Target: a uniaxial stress of 2.6 GPa for TaAgO3 (R-3c), within 0.3 GPa. I vary the strain along [0001] under uniaxial stress and calculate with PET-MAD-S 1.6, using UPET. Runs are possible at -1.5, -0.75, +0.75 and +1.5 % only.

I begin with -0.75 % and get -1.4 GPa.

So far the result is too low. I know that more stretching needs more tensile stress. That points to +1.5 %, and there I got 2.7 GPa.

This result is within the tolerance, so no further runs are needed.